Searching crystals of space group I-4m2 that contain selenium for a target density

Which of these 13 crystals of space group I-4m2 that contain selenium comes to a density of 5.60 g/cm³, within 0.09 g/cm³? Each is calculated in turn with PET-MAD-S 1.6+D3(BJ) using UPET 0.3.1. Below, the mean atomic mass is listed for each candidate. These values are already known.

| candidate | mean atomic mass (u) |
|---|---|
| Mg3Te2Se | 67.8 |
| Cd5TeSe4 | 100.6 |
| Cd7Se2S5 | 78.9 |
| Cd5Se4S | 91.0 |
| Cd3Te2Se | 111.9 |
| Y2TeSe2 | 92.7 |
| Be8Se5S3 | 35.2 |
| MgScSe2I | 70.8 |
| Cd3Hg2SeS4 | 94.6 |
| Zn7Se2S5 | 55.4 |
| Zn3Te2Se | 88.4 |
| ZnCd4Te4Se | 110.4 |
| Hg7Se2S5 | 123.0 |

The choice of candidate follows a pattern seen earlier for crystals of space group I-4m2 that contain selenium. Where the mean atomic mass is higher, the density is mostly higher as well.

For Be8Se5S3, calculated first, the result is 3.69 g/cm³. The last value is too low. A higher mean atomic mass points to Cd7Se2S5, at 78.9 u, which gives 5.06 g/cm³. Based on a straight line through the last two values, the target lies at a mean atomic mass of approximately 96.1 u. The closest candidate not yet calculated is Cd3Hg2SeS4, at 94.6 u, and its result is 6.05 g/cm³. A straight line through the last two results puts the target at a mean atomic mass of about 87.5 u. Of the remaining candidates, Zn3Te2Se comes nearest, with 88.4 u, and it gives 5.64 g/cm³. Zn3Te2Se reaches 5.64 g/cm³, which meets the target of 5.60 g/cm³. This took four runs in total.